We seek the pressure at which BiClO (P4/nmm) attains a minimum optical phonon frequency of 78.26 cm⁻¹, within 0.70 cm⁻¹, using PBE+D3(BJ) calculations in SIESTA 5.4.2. Calculations are, however, available only at 0, 2, 4, 6 and 8 GPa, so the answer must be drawn from these settings alone.

Starting at 0 GPa, one obtains 71.80 cm⁻¹. 2 GPa is taken next, because the first run, made at the outermost setting, returned a value that was too low and so left only one direction open. The value at 2 GPa is 76.29 cm⁻¹.

The last step went in the right direction but not far enough, so the next run is at 4 GPa, further on. It gives 79.72 cm⁻¹. Although the target of 78.26 cm⁻¹ is bracketed by the results for 2 GPa and 4 GPa, two neighbouring settings, it is not matched within the tolerance by either. The best available is 4 GPa, at 79.72 cm⁻¹. A linear estimate places the target at about 3.1 GPa.